We go through 15 crystals of three elements one at a time, computing the band gap with PBEsol in VASP, until one lands within 0.20 eV of 5.33 eV.

The volumes per atom of the candidates come from earlier calculations and are listed below.

| candidate | structure | volume per atom (Å³) |
|---|---|---|
| Mg2BeS3 | Cm | 18.94 |
| Zr5Au7Sn4 | P1 | 19.69 |
| NaHF2 | R-3m | 11.89 |
| Sc3Al5N8 | Cm | 11.66 |
| Ga3AlN4 | Cmc2_1 | 11.13 |
| LaAgS2 | P4/nmm | 22.38 |
| Ga2SbN | P3m1 | 18.53 |
| ScAl3N4 | Cm | 11.34 |
| CuSiBi | P6_3/mmc | 19.43 |
| Ra2PCl | R-3m | 37.29 |
| CaAgI | P4/nmm | 29.04 |
| Ga15InAs16 | I-43m | 22.99 |
| La2In8Rh | P4/mmm | 24.42 |
| GeSb2Te4 | R3m | 29.90 |
| Al7GaO12 | P1 | 8.70 |

Within crystals of three elements, earlier results show that a larger volume per atom mostly means a smaller band gap. The search relies on this rule for these crystals only.

The calculation for Zr5Au7Sn4, our first pick, gives 0.00 eV. That is too low, so we move to a crystal with a smaller volume per atom: Al7GaO12, at 8.70 Å³. It gives 5.32 eV. This crystal fits 5.33 eV, so the search closes after two runs.